The question is at which biaxial strain in the (0001) plane the in-plane stress of BiSe (P-3m1) reaches 1.2 GPa, within 0.1 GPa. I answered it with PBE+D3(BJ) calculations in GPAW 26.7.0. Runs are possible only at -1.6, -0.8, +0.8 and +1.6 %.

Run one, at -1.6 %: -1.2 GPa.

The value so far is too low. Since more stretching needs more tensile stress, the next run was -0.8 %, which gave -0.6 GPa.

Drawing a straight line through the last two results puts the target near +1.60 %. I ran the nearest setting, +1.6 %, and got 1.2 GPa.

The result is within the tolerance. The search is finished after three runs.